## A search of crystals that contain silicon for a specified minimum direct gap

The task was to identify which of 9 crystals that contain silicon has a minimum direct gap of 1.5 eV within 0.1 eV. The minimum direct gap was computed successively for individual candidates with LAK in VASP. Prior to these calculations, the geometries were relaxed with rev-vdW-DF2.

For all candidates, the mean atomic mass is known in advance, as listed below.

| candidate | structure | mean atomic mass (u) |
|---|---|---|
| PtSi4SnC4 | R3m | 47.42 |
| SiPbP2 | P3m1 | 74.31 |
| SiC | zinc blende | 20.05 |
| SiPbSbP | R3m | 97.00 |
| SiC | P6_3mc | 20.05 |
| WSiGe2O8 | P3 | 40.43 |
| SiPbSbAs | R3m | 107.99 |
| SiC | P-6m2 | 20.05 |
| Si3H | P-3m1 | 21.32 |

For crystals that contain silicon, earlier results indicate that the minimum direct gap is mostly smaller where the mean atomic mass is higher. The search made use of this relation.

We began with Si3H, for which the minimum direct gap is 2.0 eV. As the result exceeds the target, we turned to a crystal with a higher mean atomic mass, namely WSiGe2O8 (40.43 u), which yields 3.3 eV. The outcome for WSiGe2O8 does not follow the rule of thumb, suggesting that the mean atomic mass accounts for only part of the variation. To lower the result, we selected a crystal with a higher mean atomic mass: SiPbP2, at 74.31 u. Its calculation yields 1.4 eV. The result lies within the tolerance, and this crystal is therefore the one sought.